At which pressure does the mean nearest-neighbour distance of CaO (rock salt) reach 2.3558 Å? We allow a tolerance of 0.0040 Å and find the answer with PET-OMAD-S calculations in UPET. It helps to know from the start that runs are possible only at 0, 4, 8 and 12 GPa and at no setting in between.

To start, we run the calculation at 0 GPa. It gives 2.3832 Å.

Let us use what we know from physics. The current value is too high, and pressure usually brings the atoms closer together. That points us toward 4 GPa, and the calculation gives 2.3562 Å.

Because this is within the tolerance, the search is finished after two runs.